Screening crystals of space group P6_3mc that contain carbon for a specified volume per atom

This experiment searches 15 crystals of space group P6_3mc that contain carbon for a volume per atom of 12.15 Å³, with a tolerance of 0.10 Å³. The volume per atom of each candidate is obtained separately with PET-OMat-S in UPET. Below is the known mean atomic mass of every candidate.

\begin{tabular}{lr}
\hline
candidate & mean atomic mass (u) \\
\hline
GeC & 42 \\
RuBC & 41 \\
Hf2MoC3 & 81 \\
MoGe2C3 & 46 \\
TaC & 96 \\
HfSi2C3 & 45 \\
Ga5C3N & 44 \\
Si2GeC3 & 27 \\
GeSnC2 & 54 \\
Si3GeC2 & 30 \\
TaCrAlC & 68 \\
NbSiC2 & 36 \\
TiAlWC & 68 \\
ZrTaAlC & 78 \\
TiVWC & 74 \\
\hline
\end{tabular}

Earlier work on crystals of space group P6_3mc that contain carbon shows that a higher mean atomic mass is mostly found together with a larger volume per atom, and this is used to direct the search.

The first candidate is HfSi2C3, and its volume per atom comes out at 12.35 Å³. Too high. Moving to a lower mean atomic mass, the search takes GeC, whose mean atomic mass is 42 u, and obtains 12.20 Å³. This crystal meets the target of 12.15 Å³, which concludes the search after two runs.